**A crystal with a target elastic constant C11 from a set of crystals of space group R3m**

Which of 11 crystals of space group R3m has an elastic constant C11 of 125.3 GPa within 4.0 GPa is determined by MACE-MPA-0 calculations in MACE 0.3.16, one candidate at a time. The volume per atom of each candidate is known from earlier calculations:

| candidate | volume per atom (Å³) |
|---|---|
| AlInBiP | 29.5 |
| PtPbTeS | 24.3 |
| CaPCN | 19.6 |
| AlGaIn2Sb4 | 32.9 |
| ZnSiSb2 | 28.7 |
| NbSi4Ge4C | 19.3 |
| Al4SbAs2P | 23.9 |
| Ni2Pd2Rh3 | 13.7 |
| Ga3In2Sb5 | 32.3 |
| Zn3CdO4 | 13.5 |
| Al4GaSb2As3 | 25.8 |

The choice is guided by earlier results for crystals of space group R3m: where the volume per atom is larger, the elastic constant C11 is mostly lower.

The elastic constant C11 of Ni2Pd2Rh3, the first candidate, comes out as 366.1 GPa.

To lower the result, Ga3In2Sb5 is chosen for its larger volume per atom of 32.3 Å³. It gives 79.1 GPa.

Linear estimation from the last two results suggests a volume per atom near 29.3 Å³. Among the remaining crystals, AlInBiP with 29.5 Å³ is closest and gives 81.2 GPa.

The result is too low. Next is Al4GaSb2As3, whose volume per atom is smaller (25.8 Å³), giving 103.1 GPa.

A straight line through the last two results puts the target at a volume per atom of about 22.0 Å³. Of those left, Al4SbAs2P comes nearest (23.9 Å³) and gives 124.7 GPa.

This lies within tolerance, so this crystal is the one sought.